### Which biaxial strain in the (001) plane sets the minimum direct gap of NaLi2CuO2 (I4mm) to a given value

Question: at what biaxial strain in the (001) plane does the minimum direct gap of NaLi2CuO2 (I4mm) reach 2.849 eV, within 0.008 eV? I answered this with PBEsol calculations in VASP. There are no runs outside -3, -1.5, 0, +1.5 and +3 %, so intermediate settings cannot be checked.

A first run at 0 % yields 2.794 eV. Too low. With a single point the direction is unknown, so a second run at +1.5 %: 2.751 eV. From a linear estimate the target lies at about -1.9 %, so next is -1.5 %, the closest available. It gives 2.834 eV. That step went the right way but not far enough, so next is -3 %: 2.875 eV. Neither -3 % nor -1.5 % gets within the tolerance, although the two are neighbours and their results enclose 2.849 eV. Closest: -1.5 % (2.834 eV). If the value varied linearly between them, the target would be reached at about -2.0 %.